# Search for a prescribed minimum direct gap among films with (010) faces

Which of 12 films with (010) faces has a minimum direct gap of 5.50 eV, within 0.20 eV? We calculate the minimum direct gap one candidate at a time with r2SCAN in the unnamed code. Earlier calculations give the mean nearest-neighbour distance of each candidate:

| candidate | crystal structure | film | mean nearest-neighbour distance (Å) |
|---|---|---|---|
| MgWO4(010) | P2/c | 17.3 Å | 1.8608 |
| LaTaO4(010) | P2/c | 5.7 Å | 1.9624 |
| SrW2O6(010) | C2/m | 4.4 Å | 1.8847 |
| SrS3(010) | Aea2 | 8.1 Å | 2.2998 |
| KClO3(010) | P2_1/m | 16.8 Å | 1.7405 |
| Ga2InAsP2(010) | Imm2 | 12.0 Å | 2.4002 |
| YScN2(010) | C2/m | 8.3 Å | 2.1849 |
| BaZnF4(010) | Cmc2_1 | 7.3 Å | 2.0958 |
| MgHgS2(010) | Cm | 8.2 Å | 2.4225 |
| Mg2ZnCdO4(010) | Amm2 | 12.0 Å | 1.9592 |
| ZrGeO4(010) | Cmmm | 13.5 Å | 1.9206 |
| PbO2(010) | Pbcn | 5.9 Å | 2.1038 |

The choice is guided by earlier results for films with (010) faces: those with a larger mean nearest-neighbour distance mostly have a smaller minimum direct gap. The first candidate, Ga2InAsP2(010), gives 1.39 eV. This is too low, so a crystal with a smaller mean nearest-neighbour distance follows: SrW2O6(010) (1.8847 Å), giving 3.19 eV. Since the value lies below the target, we turn to KClO3(010), whose mean nearest-neighbour distance is smaller at 1.7405 Å. It gives 5.68 eV. This crystal is the one sought, and the search ends.